### Films that contain titanium: search for a set density of states near the Fermi level

Calculations with PBE in Quantum ESPRESSO were made for one candidate after another, to find among 9 films that contain titanium one with a density of states near the Fermi level of 0.97 states/eV per atom within 0.02 states/eV per atom. The mean nearest-neighbour distance of each candidate was known from earlier calculations and is listed in the table below.

| candidate | crystal structure | film | mean nearest-neighbour distance (Å) |
|---|---|---|---|
| ZrTiSi2(100) | Pmn2_1 | 3.7 Å | 2.52 |
| TiNb3C2(10-10) | – | 11 Å, Ti at the surface | 2.15 |
| Ti2CN(10-10) | R-3m | 5.2 Å | 1.95 |
| ZrTiCu2(110) | P4/mmm | 8.9 Å | 2.58 |
| TiVC2(11-20) | R-3m | 4.5 Å | 2.03 |
| HfTi4N5(001) | Immm | 22.9 Å | 2.10 |
| TiVWN3(010) | Amm2 | 8.5 Å | 2.06 |
| TiTaO4(010) | Cmmm | 10.2 Å | 1.97 |
| TiC(001) | rock salt | 8.7 Å | 2.12 |

For films that contain titanium, earlier results showed that the density of states near the Fermi level was mostly higher where the mean nearest-neighbour distance was larger. The search made use of this.

The search started with TiTaO4(010), for which the result was 0.43 states/eV per atom.

Since the value was below the target, the search moved to a larger mean nearest-neighbour distance with ZrTiSi2(100), at 2.52 Å, which gave 0.74 states/eV per atom.

The result fell short of the target, and ZrTiCu2(110), whose mean nearest-neighbour distance was 2.58 Å, was chosen for its larger mean nearest-neighbour distance. It gave 1.17 states/eV per atom.

The search ended without a match. From the results so far and the rule that guided the search, the wanted crystal was expected to have a mean nearest-neighbour distance between 2.52 Å and 2.58 Å, but none of the untried candidates fell in that range. The closest result was that of ZrTiCu2(110), at 1.17 states/eV per atom.